## Adjusting the strain along [1-100] under uniaxial stress to obtain the required density in ZrTiVN3 (P3m1)

The question addressed here is which strain along [1-100] under uniaxial stress gives ZrTiVN3 (P3m1) a density of 6.587 g/cm³, to within 0.005 g/cm³. Runs are carried out with PBEsol in Quantum ESPRESSO. The set of permitted settings is limited to -1.6, -0.8, 0, +0.8 and +1.6 %, and any run must use one of these.

The first run, at 0 %, gives 6.540 g/cm³. It is known that stretching a crystal usually lowers its density. With the present value too low, the search therefore moves to -0.8 %, which returns 6.564 g/cm³. The last two points, joined by a straight line, meet the target at around -1.57 %. Taking the nearest available setting, -1.6 %, the result is 6.588 g/cm³. That lies within tolerance of the target of 6.587 g/cm³, and the search stops after three runs.

The following table sets out all of the runs above, in the order in which they were performed.

| strain (%) | density (g/cm³) |
|---|---|
| 0 | 6.540 |
| -0.8 | 6.564 |
| -1.6 | 6.588 |